**Finding the biaxial strain in the (0001) plane at which Si3Sn2Pb3 (R3m) reaches a target strain normal to the plane**

For Si3Sn2Pb3 (R3m), the aim is to find the biaxial strain in the (0001) plane at which the strain normal to the plane comes to 0.6 %, within 0.1 %, using PET-MAD-S 1.6 calculations in UPET. Within this work, runs are possible at -2, -1, +1 and +2 % and at no other settings.

Starting at +1 %, the calculation gives −0.7 %.

It is known that a crystal that is stretched in a plane usually gets thinner across it. With the present value too low, the next run therefore uses −1 %, which yields 0.7 %.

Here the tolerance is met, and the search stops after two runs in total.

By interpolation between the runs, the exact value of 0.6 % corresponds to about −0.86 %.